Searching crystals of four elements for a wanted volume per atom

This search covers 11 crystals of four elements. The target is a volume per atom of 14.547 Å³, within 0.400 Å³. We run MACE-MPA-0 in MACE for one candidate at a time. The mean atomic mass of each candidate is already known. It is listed below.

```
candidate   structure  mean atomic mass (u)
ScAlIn2O6      P4/mmm                 39.76
ScAl2GaN4        P3m1                 28.08
Cs2Zn3TeN2     P6/mmm                 77.20
NaFeSn2O6        C2/c                 41.22
SiGeS2O2         Cmmm                 32.81
Ti2SiPbO6        P4mm                 42.70
CaZnRh4O8       F-43m                 46.08
Fe4Co2NiPt       C2/m                 74.38
CdFe4P4S       I4/mmm                 49.17
In2Au6PdBi       P3m1                172.69
Zr2HfTiS8        C222                 55.44
```

For crystals of four elements, earlier results show that a higher mean atomic mass mostly goes with a larger volume per atom. We use this to pick the next candidate.

Candidate 1 is Zr2HfTiS8. We get a volume per atom of 23.027 Å³. Too high. We move to a lower mean atomic mass and choose SiGeS2O2, whose mean atomic mass is 32.81 u. The result is 13.519 Å³. From the last two points, a straight line suggests a mean atomic mass near 35.26 u. We take ScAlIn2O6, which has 39.76 u. The result is 12.011 Å³. For ScAlIn2O6, the value went the wrong way. The rule of thumb does not hold here. The mean atomic mass is not the only factor. The search goes on. Since the result is below the target, I picked a crystal with a higher mean atomic mass, CdFe4P4S with 49.17 u, and got 17.951 Å³. The linear estimate for the mean atomic mass is about 43.78 u. No crystal left matches it exactly. Ti2SiPbO6 comes closest with 42.70 u and gives 14.290 Å³. So this crystal is the one we wanted. We stop.